The goal is to find the share of Ti replaced by Hf at which the density of states near the Fermi level for TiTe (WC type) comes to 0.60 states/eV per atom, within 0.02 states/eV per atom. I ran r2SCAN-L calculations in VASP 6.6.1 at several settings. Structural relaxation was done separately, with r2SCAN, before any of these values were calculated. For reference, the setup only allows runs at 0, 50, 83.3 and 100 %.

The first setting tried is 100 %, which gives 0.20 states/eV per atom. Since the first run used an extreme setting and its value was too low, the search can only move one way from there. The next run, with 50 %, gave 0.41 states/eV per atom. A straight line through the last two runs hits the target at about 5 %. The nearest setting available is 0 %, which gives 0.59 states/eV per atom. That sits within the tolerance of the target, so no further runs are needed. Total: three runs.